The task is to find which of 10 crystals of space group C2 has a band gap of 3.689 eV, to within 0.100 eV. The band gap is calculated for one candidate at a time with PBEsol in GPAW 26.7.0. Relaxed structures from PBE served as the starting point for these calculations.

The following table gives the known mean atomic mass for every candidate.

```
candidate     mean atomic mass (u)
K2Na2SiGeAs4                 52.46
SiGe3O8                      31.16
Al8CoCu3                     38.79
Li2HfWO6                     47.22
NaLiTaNbO6                   39.98
HfTaSi2Ge2                   93.48
Ta3NbP4                      94.96
NaYC2O6                      23.19
TiTaSi2Ge2                   71.71
W2MoSiGe5                    94.98
```

The selection draws on earlier results for crystals of space group C2, in which a higher mean atomic mass has mostly been accompanied by a smaller band gap.

First candidate: HfTaSi2Ge2, giving a band gap of 0.000 eV. Next comes NaLiTaNbO6, chosen for its lower mean atomic mass of 39.98 u because the last result was too low, and it yields 3.665 eV. That identifies the crystal sought. The search is complete after two runs.